A screen of crystals of space group Immm by minimum direct gap

Among 9 crystals of space group Immm, one was sought with a minimum direct gap of 0.877 eV, within 0.100 eV. The LDA calculations, run in FLEUR, took one candidate at a time. The structures used here had first been relaxed with PBE. The table gives the mean atomic mass of each candidate, known in advance.

| candidate | mean atomic mass (u) |
|---|---|
| Pb5SeS4 | 124.32 |
| Li2PdO2 | 30.46 |
| Sc2AlN3 | 26.49 |
| Na4AgCl5 | 37.71 |
| Mg3Zn2O5 | 28.37 |
| Sc2GaN3 | 33.61 |
| Lu2In3N5 | 76.44 |
| Sc2InN3 | 41.13 |
| Li2PdSe2 | 55.65 |

Earlier results for crystals of space group Immm showed that those with a higher mean atomic mass mostly had a smaller minimum direct gap, and this guided the choice.

The search began with Sc2AlN3, which gave 1.518 eV.

With the result too high, the next pick was Li2PdSe2, whose mean atomic mass was higher at 55.65 u. It gave 0.823 eV.

This was the crystal in question, since its value lay within the tolerance of the target.